**Search among films that contain gallium for a specified ionisation energy**

The aim is to identify which of 11 films that contain gallium has an ionisation energy of 6.03 eV, within 0.05 eV. The ionisation energy is calculated for one candidate at a time with LAK in VASP 6.6.1. The crystal structures used here had previously been relaxed with PBE.

The band gap of each candidate is known from earlier calculations and is listed below.

```
candidate            crystal structure                   film  band gap (eV)
GaN(110)                   zinc blende                  8.0 Å          1.862
GaInSbAs(11-20)                   P3m1                  8.7 Å          1.361
AlGaInP3(11-20)                   P3m1                  8.0 Å          1.958
Ga3B2N5(110)                         –  8 Å, B at the surface          1.492
Al2GaAs2P(010)                    Imm2                 12.0 Å          1.723
GaInSb2(11-20)                    P3m1                  4.5 Å          1.498
AlGaO3(100)                       C2/m                 17.7 Å          3.848
AlGa2As3(100)                    I-4m2                  4.1 Å          2.015
GaAlP2(11-20)                     P3m1                  9.7 Å          2.292
Al3Ga3Bi2SbAs3(010)                 Cm                 19.2 Å          0.606
Al2GaSb2As(11-20)                 P3m1                  6.4 Å          0.474
```

For films that contain gallium, earlier results indicate that the ionisation energy is mostly higher where the band gap is larger. The candidates are chosen on this basis.

Starting with AlGaO3(100), a value of 7.25 eV was obtained. Since the value was above the target, GaAlP2(11-20) was tried next, with a smaller band gap of 2.292 eV. The result was 6.01 eV. This crystal reproduces 6.03 eV within the tolerance and is therefore the one that was looked for.